**Tuning the volume per atom of La4Y2O9 (C2/m) by biaxial strain in the (001) plane**

The aim is the biaxial strain in the (001) plane that brings the volume per atom of La4Y2O9 (C2/m) to 15.88 Å³ within 0.01 Å³. The calculations use MACE-MPA-0 in MACE 0.3.16. Calculations are available only at 0, +1, +2 and +3 %.

The first run, at 0 %, gives 15.71 Å³. The value so far is too low. Since stretching a crystal usually gives it more volume, the next run used +1 %, which gave 15.79 Å³. A straight line through the last two runs reaches the target at about +2.1 %. The nearest available setting, +2 %, gives 15.88 Å³. This value falls within the tolerance, and no further runs are needed.

For reference, the table gives all runs in the sequence in which they were performed.

| strain (%) | volume per atom (Å³) |
|---|---|
| 0 | 15.71 |
| 1 | 15.79 |
| 2 | 15.88 |